Controlling the minimum optical phonon frequency of ZnO (wurtzite) with the biaxial strain in the (10-10) plane

To find the biaxial strain in the (10-10) plane at which ZnO (wurtzite) has a minimum optical phonon frequency of 84.8 cm⁻¹ (within 0.5 cm⁻¹), I ran LDA calculations in CP2K. Calculations can only be done at -3, -2, -1 and 0 %.

A first calculation at 0 % returns 87.5 cm⁻¹. The opening run was at the limit of the settings and gave too high a value. All other settings are therefore on the same side, and −1 % came next. It returned 84.5 cm⁻¹. That is within the tolerance, so the search stops here.